Adjusting the thickness of a film with (110) faces to obtain a given ionisation energy in AlAs (zinc blende)

This section describes how I searched for the thickness of a film with (110) faces at which the ionisation energy of AlAs (zinc blende) equals 5.324 eV within 0.003 eV, with calculations at the PBE level in GPAW. Only 4.1, 8.1, 12.2 and 16.2 Å can be used as settings.

A first run at 4.1 Å results in 5.633 eV. First run: an extreme setting, and the value is too high. There is nothing further out in that direction, so the search moves the other way. 8.1 Å gives 5.363 eV. That moved the result toward the target without reaching it, so the next run was further along, at 16.2 Å. It yields 5.316 eV. With the target between the values at 8.1 Å and 16.2 Å, I chose 12.2 Å, which lies between these settings, and obtained 5.323 eV. This falls within the tolerance, which ends the search after four runs.